The maximum zone-centre phonon frequency without LO shift of SnO (P4/nmm) is to be brought to 494.83 cm⁻¹, within 3.00 cm⁻¹, by choosing the strain along [110] under uniaxial stress. The calculations use the unnamed code with HSE06+D3(BJ). Calculations can be done at -3, -2, -1 and 0 % and at no other setting.

Starting at -1 %, the result is 514.23 cm⁻¹.

This is too high, and one run does not show which way to go, so a second run is made at -2 %. It gives 532.09 cm⁻¹.

The last two runs, joined by a straight line, point to about +0.1 %. At 0 %, the nearest setting available, the result is 496.55 cm⁻¹.

With this value the target of 494.83 cm⁻¹ is met, and no further run is needed.

For reference, the runs are listed below in the sequence in which they were performed.

```json
[
  {"strain (%)": -1, "max. phonon at Γ, no LO shift (cm⁻¹)": 514.23},
  {"strain (%)": -2, "max. phonon at Γ, no LO shift (cm⁻¹)": 532.09},
  {"strain (%)": 0, "max. phonon at Γ, no LO shift (cm⁻¹)": 496.55}
]
```